Screening films with (100) faces by minimum direct gap

We search 9 films with (100) faces for a minimum direct gap of 4.37 eV, within 0.10 eV. Candidates are calculated one by one with PBE in VASP.

We already know the mean nearest-neighbour distances from earlier calculations. They are:

```
candidate,crystal structure,film,mean nearest-neighbour distance (Å)
Al2In3Sb3As2(100),Imm2,6.7 Å,2.6694
Ga3In2P5(100),Imm2,6.0 Å,2.4030
AlGa2P2N(100),Imm2,5.5 Å,2.1331
Tl2Ag2AsCl(100),Pmn2_1,9.2 Å,2.6814
Al2O3(100),–,"12 Å, Al at the surface",1.8023
YSc4N5(100),C2/m,18.8 Å,2.1784
NaLiC2(100),Imm2,8.1 Å,1.8189
AlIn2AsP2(100),Imm2,6.2 Å,2.4541
Mg3PN(100),Pnma,5.9 Å,2.1309
```

In films with (100) faces, a larger mean nearest-neighbour distance tends to come with a smaller minimum direct gap. Earlier results show this, and it steers the next pick.

1. The first candidate is Tl2Ag2AsCl(100). Its minimum direct gap comes out as 0.66 eV.
2. The result falls short of the target, so a smaller mean nearest-neighbour distance is needed. NaLiC2(100) has 1.8189 Å and gives 3.63 eV.
3. Since the value is too low, the next candidate has a smaller mean nearest-neighbour distance. That is Al2O3(100), with 1.8023 Å. Its result is 4.39 eV.

Al2O3(100) meets the target with 4.39 eV, after three runs.